# Finding the right biaxial strain in the (001) plane for a chosen maximum zone-centre phonon frequency without LO shift in Na4SeS (P4/mmm)

At which biaxial strain in the (001) plane does the maximum zone-centre phonon frequency without LO shift of Na4SeS (P4/mmm) reach 247 cm⁻¹, within 1 cm⁻¹? Calculations with r2SCAN+D3(BJ) in GPAW can answer this. Runs were possible at a fixed set of settings only. These were -2, -1, 0, +1 and +2 %.

A first calculation at -1 % gives 254 cm⁻¹. The result is above the target. We need a second point to learn the direction. At +1 %, we get 250 cm⁻¹. A linear estimate from the last two results points to about +2.5 %. We run the closest setting, +2 %, and get 247 cm⁻¹. That meets the target of 247 cm⁻¹. The answer is +2 %, with 247 cm⁻¹, found after three runs.